# On the biaxial strain in the (001) plane required for a prescribed minimum optical phonon frequency of SiO2 (rutile)

We determine the biaxial strain in the (001) plane at which the minimum optical phonon frequency of SiO2 (rutile) reaches 218.79 cm⁻¹ to within 0.40 cm⁻¹, using PBE calculations performed with Quantum ESPRESSO. The set of settings at which runs were possible comprises -3.6, -2.4, -1.2 and 0 % and no others.

An initial calculation at -3.6 % yields 213.24 cm⁻¹. A result that is too low at the outermost setting leaves only one direction open. The subsequent run therefore used -2.4 %, for which the value was 215.84 cm⁻¹. The straight line through the preceding two runs meets the target at roughly -1.0 %. At the nearest available setting, -1.2 %, the result is 218.84 cm⁻¹. The value thus meets the target of 218.79 cm⁻¹ within the stated tolerance, and the search ends here after three runs.

The table below lists each of the runs discussed, in the order of execution.

| strain (%) | min. optical phonon at Γ (cm⁻¹) |
|---|---|
| -3.6 | 213.24 |
| -2.4 | 215.84 |
| -1.2 | 218.84 |